**Reaching a set electron affinity in Si (diamond) by changing the thickness of a hydrogen-capped film with (111) faces**

For Si (diamond), which thickness of a hydrogen-capped film with (111) faces brings the electron affinity to 3.66 eV, within 0.01 eV? We calculate it with PBEsol, using GPAW. We used structures already relaxed with PBE and did not relax them again. Only 9.5, 12.6, 15.8 and 18.9 Å are possible settings for a run here.

The first run, at 15.8 Å, gives 3.71 eV.

That is too high. One run does not tell us which way to go, so we try 9.5 Å next and get 3.57 eV.

The runs at 9.5 Å and 15.8 Å enclose the target. A run at 12.6 Å, between them, gives 3.66 eV.

This is close enough to 3.66 eV, within the tolerance. The search ends after three runs.